At what share of Si replaced by Sn does Si (diamond) reach a transverse speed of sound of 3.80 km/s, within 0.20 km/s? To find out, I run calculations with MACE-MPA-0 in MACE. For reference, the settings that can be run are 0, 12.5, 50, 75 and 100 %. Values in between cannot be computed directly.

Starting at 0 %, the calculation gives 4.64 km/s. The starting point was the extreme setting, and the value it produced was too high. Because no setting lies further out, the remaining candidates are all on one side. Running 50 % gives 2.42 km/s. The straight line through the two latest points crosses the target at roughly 19 %. At 12.5 %, the nearest setting, the value is 3.67 km/s. This meets the target of 3.80 km/s within the tolerance, which ends the search.